Sought is the share of C replaced by B that brings the lattice parameter b of Hf2Nb4C5 (C2) to 9.6653 Å, to within 0.0200 Å, as calculated with PBE in VASP 6.6.1. The setting must be one of 0, 40, 60, 80 and 100 %, as no other runs are possible.

Starting at 60 %, the result is 9.7558 Å. Too high so far. A second run at 40 %, needed to see the direction, gives 9.6690 Å. Since this lies within the tolerance of the target value, no further runs are needed.